I search for the strain along [001] under uniaxial stress that brings the mean nearest-neighbour distance of SrTiO3 (cubic perovskite) to 2.0860 Å ± 0.0010 Å, calculating with PBEsol in VASP 6.6.1. Available settings: -3, -2, -1 and 0 %. Calculations at other settings are not possible.

I start at 0 % and obtain 2.1093 Å. So far the result is too high. Because stretching a crystal usually moves its atoms apart, the next run used -1 %. It gives 2.1012 Å. Fitting a straight line to the last two runs, I expect the target near -2.9 %. The run at -3 %, the nearest option, gives 2.0854 Å. It matches the target of 2.0860 Å within the tolerance. Search complete.